Finding the biaxial strain in the (100) plane that gives Ca2SiO4 (I4/mmm) a chosen mean nearest-neighbour distance

We seek the biaxial strain in the (100) plane at which Ca2SiO4 (I4/mmm) has a mean nearest-neighbour distance of 1.942 Å, to within 0.002 Å, and determine it with PET-OMat-S calculations in UPET. Only a discrete set of settings can be examined here, namely -1, 0, +1 and +2 %.

Starting at 0 %, we find 1.959 Å. The value so far is too high. Since stretching a crystal usually moves its atoms apart, the next setting lies on the side that corrects this, and it is −1 %. It gives 1.943 Å. That is within the tolerance, and the search stops here.